Question: which of 9 crystals of space group I4/mmm reaches a Fermi velocity of 5.17 ×10⁵ m/s, within 0.30 ×10⁵ m/s? I answer it one calculation at a time, with AM05 in Elk. I relaxed all crystal structures with r2SCAN before these calculations.

I already have the mean atomic mass for each candidate. It is listed here:

| candidate | mean atomic mass (u) |
|---|---|
| CdCu2 | 79.83 |
| Sn | 118.71 |
| V2Ga | 57.20 |
| ScCu2 | 57.35 |
| V2Sn | 73.53 |
| GaCu2 | 65.61 |
| V2In | 72.23 |
| VSi2 | 35.70 |
| V2Al | 42.96 |

For crystals of space group I4/mmm, I know from earlier results that the Fermi velocity is mostly higher when the mean atomic mass is higher. I pick candidates accordingly.

1. I begin with Sn and get a Fermi velocity of 15.18 ×10⁵ m/s.
2. That is above the target. Next is GaCu2, with a lower mean atomic mass of 65.61 u. Result: 10.64 ×10⁵ m/s.
3. The result is above the target, so the next pick has a lower mean atomic mass. That is VSi2, with 35.70 u, and it gives 4.99 ×10⁵ m/s.

This crystal fits, which ends the search.